## The uniaxial strain along z at which Ti (hcp) reaches a chosen pressure

At which uniaxial strain along z does Ti (hcp) have a pressure of -4 GPa, within 1 GPa? To find out, we run r2SCAN calculations in the unnamed plane-wave code at several settings. Here the available settings are -1.03, +0.44, +0.63 and +3.35 %, and results exist for no others.

At +0.63 %, the first run gives a value of -1 GPa. We know that stretching a crystal lowers the pressure in it. With the value so far too high, this tells us to continue with +3.35 %, and that run yields -4 GPa. This meets the target of -4 GPa within the tolerance, which ends the search.